Problem: find the pressure at which the lattice parameter a of Co4NiSi10 (Immm) reaches 3.8065 Å within 0.0030 Å. The lattice parameter a is calculated with SevenNet-0 in SevenNet. The set of permitted settings is restricted to 0, 2, 4 and 8 GPa.

The first run, at 0 GPa, gives 3.8234 Å. The current result is too high, and pressure usually shortens the lattice parameters. The search therefore moves to 4 GPa. Result: 3.7930 Å.

A straight line through the last two runs reaches the target at about 2.2 GPa. The nearest available setting is 2 GPa, which gives 3.8072 Å. The tolerance is met, and no further runs are needed. The search took three runs.